The task is to find which of 16 crystals of two elements has a Debye temperature of 313.2 K, within 40.0 K. The Debye temperature is calculated one candidate at a time with PBE+D3 in CP2K.

Here is the volume per atom of each candidate, taken from earlier calculations:

```
candidate    structure  volume per atom (Å³)
SiC        zinc blende                 10.36
InP        zinc blende                 26.17
SrTl         CsCl type                 34.06
Ba2S3           I4_1md                 29.48
SiPb3             P3m1                 36.77
LiBr       zinc blende                 24.17
BAs        zinc blende                 13.78
Ag2S             Pn-3m                 26.28
LaIn3       Cu3Au type                 26.84
SiC             P6_3mc                 10.37
GaN          rock salt                  9.66
AgCl         rock salt                 21.31
CdS          rock salt                 20.36
LaSn3       Cu3Au type                 27.78
InN        zinc blende                 16.06
SiC           wurtzite                 10.38
```

For crystals of two elements, earlier results suggest a trend: the volume per atom and the Debye temperature tend to move in opposite directions, so those with a larger volume per atom mostly have a lower Debye temperature. This guides which one to pick.

1. For the first run I took LiBr, and the result is 168.0 K.
2. The result is below the target. I therefore moved to a crystal with a smaller volume per atom, namely AgCl (21.31 Å³), which gives 151.5 K.
3. The result for AgCl moved away from the target, against the rule of thumb, so the volume per atom is not all that counts. The search goes on. Since the value falls short, the next candidate is InN, whose volume per atom of 16.06 Å³ is smaller. The result is 367.0 K.
4. A linear estimate from the last two runs gives a volume per atom of roughly 17.37 Å³. The nearest crystal still available is CdS (20.36 Å³), with a result of 314.0 K.

This is close enough to the target of 313.2 K, so the search ends here, after four runs.